The question is which of 13 crystals that contain antimony has a mean nearest-neighbour distance of 1.77 Å, within 0.05 Å. We calculate the mean nearest-neighbour distance one candidate at a time with r2SCAN+SOC in the unnamed plane-wave code. Here is the known mean atomic mass for every candidate.

| candidate | structure | mean atomic mass (u) |
|---|---|---|
| B6SbP2N3 | P31m | 24.22 |
| ScSb | rock salt | 83.36 |
| Ti3SbO2 | P-3m1 | 49.56 |
| Sc3Sb2S | P-3m1 | 68.41 |
| B6Sb2PN3 | P31m | 31.78 |
| LaAgBiSb | P4/nmm | 144.38 |
| InSb | rock salt | 118.29 |
| AlGa3Sb3P | Pmm2 | 79.05 |
| ZnSiSbAs | I2_12_12_1 | 72.54 |
| Ga7Sb3As4 | R3 | 82.36 |
| Sr2SnSbP2 | P4mm | 79.61 |
| SbO2 | C2/c | 51.25 |
| In2BSb3 | P-3m1 | 100.95 |

Earlier work on crystals that contain antimony gives a useful rule of thumb: higher mean atomic mass, mostly larger mean nearest-neighbour distance. That is what steers the next pick.

1. First up is Sc3Sb2S, with a mean nearest-neighbour distance of 2.80 Å.
2. Since the value is too high, we try B6SbP2N3, which has a lower mean atomic mass of 24.22 u. Result: 1.73 Å.

That matches the target of 1.77 Å, and the search ends with this crystal.